Search over 11 crystals of space group P3m1 for a band gap of 0.806 eV, within 0.040 eV. One r2SCAN calculation per candidate, run in GPAW 26.7.0.

Earlier calculations give the formation energy of each candidate:

| candidate | formation energy (eV/atom) |
|---|---|
| Ti3SiGe4 | 0.37 |
| BePbS2 | -0.69 |
| Si5Ge3 | 0.03 |
| Pb3TeSeS | -0.60 |
| CoNiPdSi6 | -0.30 |
| MoSi2C3 | 0.06 |
| Al2Ga5Ge | 0.17 |
| Al2InAs3 | -0.53 |
| Sn2PbTe2Se | -0.38 |
| Ti3Cu5Mo2 | 0.19 |
| Zn2HgS3 | -0.72 |

The choice of candidates follows a trend seen earlier for crystals of space group P3m1. Those with a higher formation energy mostly have a smaller band gap.

First candidate: Sn2PbTe2Se, band gap 0.400 eV.

Below target. Next is Zn2HgS3, with a lower formation energy of -0.72 eV/atom: 0.798 eV.

That is within the tolerance around the target of 0.806 eV, so this crystal is the answer. The search took two runs.